Matching a target formation energy within crystals that contain barium

The question is which of 16 crystals that contain barium reaches a formation energy of -3.3340 eV/atom, within 0.1000 eV/atom. Each candidate is calculated in turn, with PBEsol in VASP 6.6.1.

The volume per atom of every candidate is known from earlier calculations:

| candidate | structure | volume per atom (Å³) |
|---|---|---|
| BaMgF4 | R-3m | 14.75 |
| BaLaCuBO5 | P4bm | 12.68 |
| BaSr3S6 | Imm2 | 25.18 |
| Ba4Mg2P3Cl3 | C2/m | 31.17 |
| Ba3HfTi2O9 | P4/mmm | 13.25 |
| BaHgPb | C2/m | 31.91 |
| Ba2SnS3 | P-3m1 | 29.15 |
| Ba2Na3SrP3 | Amm2 | 26.77 |
| BaZrAl2O6 | Imm2 | 10.91 |
| BaHfBi2O6 | R32 | 16.53 |
| BaHf2PbO6 | P4/mmm | 14.10 |
| Ba3Zr3Sn2C2 | P-4m2 | 25.06 |
| BaPbF6 | R-3m | 15.83 |
| Ba3HfNb2O9 | P4/mmm | 13.75 |
| BaSr2Zr3O9 | P-3m1 | 14.30 |
| Ba2ZrHfN4 | P4mm | 17.79 |

For crystals that contain barium, earlier results link volume per atom and formation energy. A larger volume per atom mostly comes with a higher formation energy. The choice below follows this.

The search starts with BaSr3S6. Result: -1.6644 eV/atom. This is too high. The next choice is BaSr2Zr3O9, whose volume per atom is smaller, at 14.30 Å³. It gives -3.3819 eV/atom. This is the crystal we were looking for. No further candidate is needed.